One candidate at a time, HSE06 calculations in the unnamed code give the substitution energy of 10 gallium-doped crystals that contain boron until one reaches 2.6 eV, within 0.1 eV.

Below, the change in volume per atom of each candidate, taken from earlier calculations.

| candidate | crystal structure | defect | change in volume (%) |
|---|---|---|---|
| NbB | Cmcm | Ga-doped, cell of 28 atoms | 3.166 |
| InAg2BSe4 | I-4 | Ga-doped, cell of 32 atoms | -1.625 |
| YB6 | Pm-3m | Ga-doped, cell of 28 atoms | 6.579 |
| BN | wurtzite | Ga-doped, cell of 72 atoms | 2.333 |
| B13C2 | R-3m | Ga-doped, cell of 60 atoms | 2.183 |
| ZrB2 | P6/mmm | Ga-doped, cell of 24 atoms | 4.462 |
| Ru2B3 | P6_3/mmc | Ga-doped, cell of 40 atoms | 2.737 |
| VB2 | P6/mmm | Ga-doped, cell of 24 atoms | 5.908 |
| W2B | I4/mcm | Ga-doped, cell of 24 atoms | 3.031 |
| YB4 | P4/mbm | Ga-doped, cell of 40 atoms | 4.237 |

In earlier results on gallium-doped crystals that contain boron, changes in volume per atom and substitution energies mostly rise together: a larger change in volume per atom, a higher substitution energy. That guides the choice.

1. The first candidate is Ga-doped YB4. Its substitution energy comes out as 5.1 eV.
2. Too high. A crystal with a smaller change in volume per atom comes next: Ga-doped B13C2, at 2.183 %. It gives 2.0 eV.
3. The last two points suggest, on a straight line, a change in volume per atom of about 2.581 %. With 2.737 %, Ga-doped Ru2B3 is the closest remaining choice, giving 2.2 eV.
4. Too low. A crystal with a larger change in volume per atom comes next: Ga-doped NbB, at 3.166 %. It gives 2.6 eV.

The search ends here, after four runs. This crystal is the one sought.